At which biaxial strain in the (001) plane does the volume per atom of Na2MgZnAs2 (P-4m2) come to 21.416 Å³, within 0.060 Å³? Calculations with PBEsol in Quantum ESPRESSO answer this. The settings that can be run are -2, -1, 0, +1 and +2 %, and nothing in between.

We start at 0 % and obtain 21.120 Å³. So far the result is too low, and it is known that stretching a crystal usually gives it more volume. The search therefore continues with +2 % and obtains 21.715 Å³. A straight line through the last two runs reaches the target at about +1.0 %. The nearest available setting is +1 %, which gives 21.422 Å³. Since this is within the tolerance, no further runs are needed. In total the search took three runs.